### Finding the right pressure for a chosen lattice parameter c in KGeAsCl2 (P-6m2)

Calculations with PBE, run in GPAW 26.7.0, are used here to find the pressure that brings the lattice parameter c of KGeAsCl2 (P-6m2) to 8.498 Å within 0.020 Å. Not every setting is open to calculation. Runs can be carried out at 0, 1.5, 3 and 4.5 GPa only.

The first run, at 0 GPa, gives 8.816 Å. It is well established that pressure usually shortens the lattice parameters. Given that the current value is too high, 3 GPa is the natural next choice, and it yields 8.546 Å. Closer, but not close enough. Pushing on to 4.5 GPa gives 8.442 Å. No available setting hits the target. Between the neighbouring settings 3 GPa and 4.5 GPa, the results bracket 8.498 Å without either being close enough. Of the pair, 3 GPa comes nearest, at 8.546 Å. Drawing a straight line between the two results suggests the target would be met at about 3.7 GPa.